This part looks for the biaxial strain in the (0001) plane that gives Sb4Se3 (R-3m) a density of 5.95 g/cm³, within 0.01 g/cm³. All runs use rev-vdW-DF2 in VASP. Calculations are only available at the following settings: -3, -1.5, 0, +1.5 and +3 %.

We start at 0 %, which gives 6.08 g/cm³. So far the result is too high. We know that stretching a crystal usually lowers its density, and that points the search toward +1.5 %. The run with +1.5 % gave 6.02 g/cm³.

The linear estimate from the last two runs is about +3.2 %. The nearest setting we can use is +3 %, and it gives 5.95 g/cm³. That falls within the tolerance, which finishes the search after three runs.